Here we search for one setting. What biaxial strain in the (001) plane brings the volume per atom of KTaO3 (cubic perovskite) to 12.683 Å³? We accept any result within 0.030 Å³. The runs use CP2K with PBE. We can only run the calculation at a fixed set of settings. These are -1.6, -0.8, 0, +0.8 and +1.6 %.

We start at -1.6 %. The result is 12.516 Å³.
Physics tells us that stretching a crystal usually gives it more volume. The value is too low, so we step to -0.8 %. The result is 12.681 Å³.
That is within the tolerance, so the search ends.